## Locating the target ionisation energy in a screen of films that contain aluminium

This report tracks a search among 8 films that contain aluminium for an ionisation energy of 6.61 eV within 0.04 eV, using HSE06@PBE in GPAW, one candidate per run. The crystal structures were relaxed beforehand with PBEsol.

Known band gap of the candidates, from earlier calculations:

```
candidate           crystal structure    film  band gap (eV)
Al2B3N5(100)                       C2   9.4 Å           4.95
NaLiAl2O4(010)                   C2/m   7.1 Å           4.77
Al2O3(100)                       C2/m   5.8 Å           6.04
AlGa2P3(100)                    I-4m2   7.7 Å           2.00
AlGa2In3As3P3(010)                 Cm   6.1 Å           1.00
AlIn3N4(11-20)                   P3m1   5.1 Å           1.41
AlN(110)                  zinc blende  18.6 Å           4.09
GaAlAs2(11-20)                    R3m  12.1 Å           1.55
```

Earlier results for films that contain aluminium show that those with a larger band gap mostly have a higher ionisation energy. This guides the choice.

The first calculation, for GaAlAs2(11-20), gives 5.49 eV. Too low. We move to a larger band gap and take AlN(110) (4.09 eV), which gives 6.63 eV. With the target, 6.61 eV, met, this is the crystal sought. The search ends after two runs.